The question is at which volume per atom the pressure of TaC (rock salt) reaches 18 GPa, within 1 GPa. Calculations with revPBE in the unnamed code provide the answer. Only the settings 10.766, 10.985, 11.308 and 11.645 Å³ can be examined, as the runs are restricted to these values.

Starting at 11.645 Å³, the calculation gives -9 GPa.

Because a smaller volume means a higher pressure, a result that is too low points to the side of the range where 11.308 Å³ lies, and the run at that setting gave 0 GPa.

A straight line through the last two results reaches the target at about 10.63 Å³. The nearest available setting is 10.766 Å³, which gives 17 GPa.

That result falls within the tolerance, which brought the search to an end.